The aim was to find which of 14 crystals that contain oxygen has a longitudinal speed of sound of 6.479 km/s, within 0.080 km/s. Candidates were calculated one after another using SevenNet-l3i5+D3(BJ) in SevenNet.

The table below gives the known mean atomic mass for each candidate.

```
candidate           mean atomic mass (u)
LaAgSeO (P3m1)                     85.44
ScGa2InO6 (P-3m1)                  39.52
Mg4Al6SO12 (I-43m)                 21.01
MgSc2PbO6 (Imm2)                   41.74
Ga2SiO5 (Pnnm)                     30.94
AlGaIn2O6 (P-3m1)                  42.23
RbHf2AlO6 (P4/mmm)                 56.54
ScAl2InO6 (R3)                     30.97
ScZnInO4 (R3m)                     41.31
Hf2SiSnO8 (Pc)                     52.65
SrHf2PbO6 (Fm-3m)                  74.78
Zn2AlIn3O8 (R-3m)                  45.01
Ca4Hf3SnO12 (P-1)                  50.32
Ba3Hf2SnO9 (P-3m1)                 68.78
```

The search is guided by a trend seen in earlier results for crystals that contain oxygen. In these, a higher mean atomic mass is mostly accompanied by a lower longitudinal speed of sound.

RbHf2AlO6 was calculated first and gave a longitudinal speed of sound of 6.345 km/s. The last result fell short of the target. We therefore moved to a lower mean atomic mass and calculated Ca4Hf3SnO12 (50.32 u), obtaining 6.484 km/s. It is therefore the crystal that was looked for. The search required two runs.